Tuning the volume per atom of CrMo7N8 (P3m1) by biaxial strain in the (0001) plane

The aim was to find the biaxial strain in the (0001) plane at which CrMo7N8 (P3m1) attained a volume per atom of 9.951 Å³ within 0.020 Å³. Calculations were performed with PBEsol in VASP. Only the settings 0, +1.2, +2.4 and +3.6 % were available for the calculations.

At 0 %, the initial run resulted in 9.631 Å³.

The next step followed from the fact that stretching a crystal usually gives it more volume. Given that the value so far was too low, +2.4 % was evaluated and produced 9.938 Å³. This met the target of 9.951 Å³ within the tolerance, completing the search after two runs.